## Setting the share of V replaced by Nb to get the target lattice parameter a for VMoS4 (single layer)

My goal was a lattice parameter a of 3.203 Å for VMoS4 (single layer), within 0.005 Å, by adjusting the share of V replaced by Nb. I did the calculations in UPET 0.3.1 at the PET-OMAD-S level. Of all the settings, only 0, 33.3, 66.7 and 100 % are open to me for runs.

Starting at 33.3 %, I got a value of 3.169 Å. This was too low. To see which way the value moves, I ran 66.7 % as well and got 3.202 Å. This is close enough to 3.203 Å, and the search ended with that run.